### Crystals that contain nickel: identification of a crystal with a specified volume per atom

Which of 12 crystals that contain nickel has a volume per atom of 15.774 Å³, within 0.300 Å³? The volume per atom is calculated with PBE in SIESTA 5.4.2, one candidate at a time. Candidates and their mean atomic masses, known in advance:

| candidate | mean atomic mass (u) |
|---|---|
| Li3MnNi3O8 (R-3m) | 25.3 |
| Al3CoNi2 (P4/mmm) | 42.9 |
| Ni3PtRu4 (P4/mmm) | 96.9 |
| Cd2Ni6HgPb3 (P-6m2) | 116.6 |
| NiRu4Si10 (I4/m) | 49.6 |
| NiCuAuSn (Pmn2_1) | 109.5 |
| NiN (zinc blende) | 36.4 |
| NiRu3Si8 (R-3m) | 48.9 |
| Al7Ni (P-6m2) | 30.9 |
| In2Ni4CuAg (Pm) | 79.5 |
| LiLaNi (P-62m) | 68.2 |
| NiRu3Si4 (R3) | 59.3 |

The selection was guided by earlier results for crystals that contain nickel, according to which those with a higher mean atomic mass mostly have a larger volume per atom.

For NiN, taken first, the volume per atom is found to be 10.110 Å³. This is too low, so a crystal with a higher mean atomic mass is taken next: Ni3PtRu4, with 96.9 u. It gives 13.016 Å³. Too low. Next is Cd2Ni6HgPb3, whose mean atomic mass is higher (116.6 u). Result: 18.330 Å³. Linear estimate: mean atomic mass about 107.1 u. The closest remaining candidate is NiCuAuSn, at 109.5 u. Result: 15.663 Å³. The result for NiCuAuSn, 15.663 Å³, is within tolerance. Four runs were needed.